### Finding the pressure that gives H2C7S6 (P-1) a chosen volume per atom

Here the pressure serves as the setting to be tuned. The goal is a volume per atom of 12.5 Å³ for H2C7S6 (P-1), within 0.1 Å³, as calculated with rVV10 in the unnamed plane-wave code. The available runs cover the settings 0, 2, 4 and 6 GPa. No other setting can be run.

The search begins at 0 GPa, which gives 15.2 Å³.

The value obtained so far was too high. It is known that pressure lowers the volume per atom. The next run therefore used 4 GPa, on the side this points to. It gave 13.0 Å³.

The direction was correct, but the step was too short. At 6 GPa, the result is 12.5 Å³.

The result meets the target of 12.5 Å³ within the tolerance. No further run is needed, and the search ends after three runs.

For reference, the following table gathers the runs in their original order.

\begin{tabular}{lr}
\hline
pressure (GPa) & volume per atom (Å³) \\
\hline
0 & 15.2 \\
4 & 13.0 \\
6 & 12.5 \\
\hline
\end{tabular}